# Finding the wanted formation energy among crystals of three elements

Goal: among 12 crystals of three elements, one with a formation energy of -1.2484 eV/atom, within 0.0600 eV/atom. The formation energy is calculated per candidate with PBE in VASP 6.6.1.

The following table gives the mean nearest-neighbour distance of the candidates, taken from earlier calculations.

| candidate | structure | mean nearest-neighbour distance (Å) |
|---|---|---|
| Ti4Al7Rh | Pmmm | 2.756 |
| InAg2Sb | Pmma | 2.871 |
| LaMg2In9 | P-3m1 | 3.290 |
| Y2TeS2 | I4_1md | 2.689 |
| Ga2InAs3 | Cm | 2.519 |
| HfSnSe4 | R-3m | 2.799 |
| CaNi2As2 | I4/mmm | 2.531 |
| ZrTa2N3 | C2/m | 2.202 |
| GaIn2Sb3 | I-4m2 | 2.794 |
| CaZn3O4 | Amm2 | 2.024 |
| NbSiAs | P4/nmm | 2.619 |
| CaAl2Si2 | P-3m1 | 2.620 |

Among crystals of three elements, a larger mean nearest-neighbour distance has mostly gone with a higher formation energy in earlier results. The search uses this to choose candidates. Starting with InAg2Sb, we get 0.0349 eV/atom. We need a lower value and therefore a smaller mean nearest-neighbour distance. The next candidate, CaZn3O4 (2.024 Å), yields -1.7293 eV/atom. The last two results, joined by a straight line, point to a mean nearest-neighbour distance near 2.255 Å. Running ZrTa2N3, whose mean nearest-neighbour distance of 2.202 Å is the nearest among those left, gives -1.1690 eV/atom. The search ends without a match. Based on the results so far and the search rule, the wanted crystal should have a mean nearest-neighbour distance between 2.024 Å and 2.202 Å, but none of the untried candidates falls in that range. The closest result came from ZrTa2N3, with -1.1690 eV/atom.